**Finding a crystal with a chosen elastic constant C12 among crystals that contain sodium**

Using PW91 in SIESTA, we calculate the elastic constant C12 of 10 crystals that contain sodium, one at a time, until we find one at 24.9 GPa within 0.5 GPa. Here are the values of mean nearest-neighbour distance for the candidates, known from earlier calculations.

```
candidate,structure,mean nearest-neighbour distance (Å)
NaBiTe2,R-3m,3.2078
Na3CuCl4,P-43m,2.4854
Cs2NaInF6,Fm-3m,2.3689
NaLiS,half-Heusler,2.7010
NaTiO3,P4mm,1.9767
Na3LiBr4,P-43m,2.7147
Na3CuI4,P-43m,2.8089
Na3LiI4,P-43m,2.9461
Na3CuBr4,P-43m,2.6204
Na3BrCl2,P-6m2,2.8873
```

For crystals that contain sodium, earlier results point to an opposite trend: a larger mean nearest-neighbour distance mostly means a lower elastic constant C12. That trend guides our choice.

1. We begin with NaLiS, which gives 17.1 GPa.
2. The result is below the target. We therefore move to a smaller mean nearest-neighbour distance and try Na3CuCl4 (2.4854 Å), which gives 25.1 GPa.

This crystal matches the target of 24.9 GPa, so the search ends after two runs.